Our target is a volume per atom of 11.42 Å³ for TiSiC2 (R3m), within 0.03 Å³. We vary the pressure and calculate each setting with PBEsol in VASP. We treat the settings as a discrete list: 0, 3, 6 and 12 GPa. A run at any value outside this list is not possible.

We start with 6 GPa and obtain 11.25 Å³. So far the result is too low. We know that pressure lowers the volume per atom. This points us to 0 GPa, and the run there gives 11.59 Å³.

A straight line through the last two runs reaches the target at about 3.0 GPa. The nearest available setting is 3 GPa, which gives 11.42 Å³. This result meets the target within the tolerance, and the search ends.